### Effect of share of S replaced by Se on the maximum zone-centre vibration frequency of PbSnS2 (Pmm2)

At which share of S replaced by Se does the maximum zone-centre vibration frequency of PbSnS2 (Pmm2) reach 141.6 cm⁻¹, within 2.0 cm⁻¹? Calculations with LDA in the unnamed plane-wave code answer this question. Only the following settings are available for the runs: 0, 25, 50, 75 and 100 %.

With the first setting, 75 %, the value is 146.5 cm⁻¹. One run leaves the direction open, and the value is too high. The second run, at 25 %, gives 206.2 cm⁻¹. At 100 %, on the opposite side, the result is 142.0 cm⁻¹. That is close enough to 141.6 cm⁻¹, so the search stops after three runs.